# Choosing the share of Sb replaced by As that gives ZrTiAl2Sb2 (F222) its target lattice parameter b

Which share of Sb replaced by As gives ZrTiAl2Sb2 (F222) a lattice parameter b of 9.2623 Å, within 0.0100 Å? Runs with rev-vdW-DF2 in CP2K 2026.2 settle this. The available settings are 0, 8.33, 12.5 and 25 %. Runs cannot be performed anywhere else.

A first calculation at 8.33 % yields 9.3163 Å. Too high, but the direction cannot be judged from one point. A second run at 12.5 % gives 9.2913 Å. Not far enough yet. Going on to 25 % gives 9.2230 Å. The search ends without a match. Settings 12.5 % and 25 % sit next to each other and bracket 9.2623 Å, but both miss the tolerance. Of the two, 12.5 % comes closest with 9.2913 Å. Interpolating linearly gives an estimate of about 17.8 % for the target.

The table below lists every run described above, in the order in which it was carried out.

| share replaced (%) | b (Å) |
|---|---|
| 8.33 | 9.3163 |
| 12.5 | 9.2913 |
| 25 | 9.2230 |